Among 15 crystals of three elements, we look for one with a volume per atom within 0.400 Å³ of 21.328 Å³. Calculations with SevenNet-l3i5 in SevenNet are run for one candidate at a time.

Each candidate's mean atomic mass is already available, as the table shows.

```
candidate                  mean atomic mass (u)
FePtP (P-62m)                                94
Y2Si2O7 (C2/m)                               31
TiSn3O8 (C222)                               44
Ti2Cr2C3 (C2/m)                              34
YAgF4 (R-3m)                                 45
Y6AlN7 (C2/m)                                47
NiPtGe2 (Pmn2_1)                            100
ScIn3O6 (R3)                                 49
GaInO2 (Cmmm)                                54
NbCuO3 (R3c)                                 41
Zr3Au4Pb2 (P-62m)                           164
NiPtSi (half-Heusler)                        94
TaMoN2 (P-3m1)                               76
SiPbO3 (cubic perovskite)                    57
GeSn2C (R3m)                                 81
```

Earlier results for crystals of three elements show that those with a higher mean atomic mass mostly have a larger volume per atom. This guides the choice.

For the first candidate, SiPbO3, the calculation gives 10.528 Å³. Since the value is too low, we choose Zr3Au4Pb2, whose mean atomic mass is higher, at 164 u. Its result is 21.187 Å³. This crystal meets the target of 21.328 Å³ within the tolerance, so it is the one we wanted.